## Selecting from crystals that contain oxygen by their densities

This section searches 15 crystals that contain oxygen for a crystal with a density of 3.69 g/cm³, to within 0.30 g/cm³. Each candidate in turn is calculated in SIESTA 5.4.2 with RPBE.

Each candidate's mean atomic mass is known beforehand and appears in the table below.

```
candidate                  mean atomic mass (u)
SnO2 (I-42d)                               50.2
Ta2O5 (I4/mmm)                             63.1
BaSrHf2O6 (P4/mmm)                         67.8
RuO2 (rutile)                              44.4
LaTi2BiO6 (R32)                            54.0
MgZnO2 (P3m1)                              30.4
ZnO (rock salt)                            40.7
TiO2 (P6_222)                              26.6
TaIrO4 (P2_1/c)                            72.9
BaIrO3 (cubic perovskite)                  75.5
HfPbSO2 (P4/mmm)                           89.9
KYHf2O6 (Amm2)                             58.1
BaZrO3 (cubic perovskite)                  55.3
Li2CO3 (C2/m)                              12.3
Ba2LaNbO6 (C2/m)                           60.2
```

For crystals that contain oxygen, earlier results link a higher mean atomic mass to a higher density in most cases. The choice of the next candidate follows this rule.

The first candidate is ZnO, whose density comes out at 6.48 g/cm³. Since the value exceeds the target, the search moves to Li2CO3, whose mean atomic mass of 12.3 u is lower. Its result is 2.09 g/cm³. A linear estimate from the two latest results places the target near a mean atomic mass of 22.7 u. Among the remaining candidates, TiO2 (26.6 u) is closest, and its result is 2.17 g/cm³. Since the value falls short of the target, the search moves to MgZnO2, whose mean atomic mass of 30.4 u is higher. Its result is 3.95 g/cm³. That matches the target of 3.69 g/cm³ within the tolerance, so this is the crystal that was looked for.